Searching crystals that contain strontium for a wanted elastic constant C44

Among 13 crystals that contain strontium, we want one whose elastic constant C44 is 12.63 GPa, within 3.00 GPa. The elastic constant C44 comes from r2SCAN calculations in VASP, one crystal at a time.

We already know the volume per atom of every candidate from earlier calculations:

| candidate | structure | volume per atom (Å³) |
|---|---|---|
| SrHg | CsCl type | 31.25 |
| Sr6BiPN2 | Fm-3m | 27.29 |
| Cs3Sr | Cu3Au type | 98.00 |
| K5Sr2P3 | I4/mmm | 33.59 |
| Sr2Ti2O5 | P4/mmm | 13.09 |
| SrPd2O6 | P-31m | 13.87 |
| SrBr2 | fluorite | 33.89 |
| SrSe | rock salt | 30.95 |
| SrZrO3 | cubic perovskite | 14.30 |
| SrCa3 | Cu3Au type | 46.50 |
| SrTiO3 | cubic perovskite | 11.99 |
| SrAlGeH | P3m1 | 19.42 |
| SrAlSiH | P3m1 | 19.13 |

For crystals that contain strontium, earlier results show that a larger volume per atom mostly goes with a lower elastic constant C44. We use this to pick the next candidate. The search begins with Cs3Sr, which gives 2.39 GPa. The result is too low. Next comes a crystal with a smaller volume per atom. We take SrCa3 (46.50 Å³) and get 13.50 GPa. So this crystal is the one we wanted. We stop.